### Finding the volume per atom that gives W (diamond) its desired pressure

Calculations with PBEsol, performed in VASP 6.6.1, are used to locate the volume per atom at which W (diamond) has a pressure of -8.1 GPa, within 1.0 GPa. Calculations are available only at the following settings: 21.005, 21.96, 22.915, 23.751, 23.868, 25.779 and 26.734 Å³.

The first run, at 21.96 Å³, gives 13.9 GPa. It is well established that a smaller volume means a higher pressure. As the current result was too high, the setting 22.915 Å³ was the sensible next choice, and it returned 6.6 GPa. On a linear estimate from the last two runs, the target lies near 24.84 Å³. The nearest setting on offer is 25.779 Å³, with a result of -8.3 GPa. With this result inside the tolerance, the search is complete after three runs.

The runs described above are gathered here in a single table, arranged in the order of their execution.

\begin{tabular}{lr}
\hline
volume per atom (Å³) & pressure (GPa) \\
\hline
21.96 & 13.9 \\
22.915 & 6.6 \\
25.779 & -8.3 \\
\hline
\end{tabular}